The task is to find one of 9 crystals of two elements whose cohesive energy is 3.3 eV/atom, within 0.1 eV/atom. The cohesive energy is obtained from calculations with RPA@HF in VASP 6.6.1, made for a single candidate at a time. The geometries on which these values rest were obtained earlier by relaxation with r2SCAN+D3(BJ).

What is known in advance is the mean atomic mass of each candidate, set out below.

| candidate | mean atomic mass (u) |
|---|---|
| InS (R3m) | 73 |
| CO2 (rutile) | 15 |
| SiS2 (CdI2 type) | 31 |
| SiS2 (P4_2/nmc) | 31 |
| SO2 (Aea2) | 21 |
| InSe (R3m) | 97 |
| GeO2 (CdI2 type) | 35 |
| GeS2 (P4_2/nmc) | 46 |
| SiS2 (Ibam) | 31 |

Earlier results for crystals of two elements show that those with a higher mean atomic mass mostly have a lower cohesive energy. This guides the choice among the candidates.

The search starts with SiS2 (Ibam), and the result is 4.0 eV/atom.

Being too high, this points towards a higher mean atomic mass. The candidate GeS2, with a mean atomic mass of 46 u, gives 3.3 eV/atom.

This meets the target 3.3 eV/atom within the tolerance, and the search among the crystals concludes after two runs.